This entry follows a search among 14 crystals that contain iodine for a density of 8.090 g/cm³, to within 0.200 g/cm³. Each candidate was calculated in turn with MACE-MPA-0+D3(BJ) in MACE 0.3.16.

The table below gives the mean atomic mass of each candidate, which is known beforehand.

```
candidate          mean atomic mass (u)
CdI2 (P4_2/nmc)                  122.07
BaCSIN (P2_1/m)                   64.46
SbI3Cl8 (P-1)                     65.51
CsBaI3 (Pnma)                    130.19
Cs2SnI6 (Fm-3m)                  127.33
CuI (wurtzite)                    95.22
Bi2IClO2 (Pmn2_1)                102.05
AuI (wurtzite)                   161.94
HfIN (R-3m)                      106.47
CdPbI4 (P2/m)                    137.87
Zn2PI (P3m1)                      72.16
Li4I2O (I4/mmm)                   42.51
Zn2SbI (P3m1)                     94.86
LuIO (P4/nmm)                    105.96
```

Among crystals that contain iodine, a higher mean atomic mass has mostly gone with a higher density in earlier results, and the search uses this.

A first calculation for Cs2SnI6 yields a density of 4.775 g/cm³.

That is too low, so a crystal with a higher mean atomic mass comes next: AuI, with a mean atomic mass of 161.94 u. It gives 8.152 g/cm³.

That settles it. This crystal is the one looked for, after two runs in total.